**Finding the right surface energy among films that contain indium**

Calculations with PET-OMat-S in UPET 0.3.1, made one candidate at a time, are used to find which of 13 films that contain indium reaches a surface energy of 1.532 J/m², within 0.050 J/m². The table that follows sets out the mean nearest-neighbour distance for each candidate, taken from earlier calculations.

| candidate | crystal structure | film | mean nearest-neighbour distance (Å) |
|---|---|---|---|
| Na2InCuP2(001) | P-4m2 | 21.3 Å | 2.74 |
| InNi2Sb(010) | Pmn2_1 | 18.3 Å | 2.56 |
| In4Au(110) | Ccce | 11.3 Å | 2.85 |
| AlIn4P5(11-20) | R3m | 8.3 Å | 2.49 |
| Li3In2(10-11) | R-3m | 7.8 Å | 2.88 |
| InAu3(100) | Pmmn | 7.1 Å | 2.93 |
| GaIn3P4(11-20) | R3m | 10.2 Å | 2.49 |
| Al2InN3(11-20) | P3m1 | 8.1 Å | 1.90 |
| InSb(100) | I-4m2 | 9.0 Å | 3.01 |
| AlIn(101) | P4/mmm | 12.9 Å | 2.97 |
| MgTiIn2N4(11-20) | P-6m2 | 5.3 Å | 2.03 |
| Al2GaInSb4(010) | Cm | 4.4 Å | 2.67 |
| AlIn2N3(010) | Imm2 | 5.1 Å | 1.98 |

For films that contain indium, past results indicate that the mean nearest-neighbour distance and the surface energy tend to move in opposite directions. A larger mean nearest-neighbour distance therefore points to a lower surface energy, which informs the next choice. The search opens with In4Au(110), and the result is 0.437 J/m². Since the value is below the target, a crystal with a smaller mean nearest-neighbour distance comes next. AlIn2N3(010), whose mean nearest-neighbour distance is 1.98 Å, yields 1.525 J/m². This crystal is the one the search set out to find.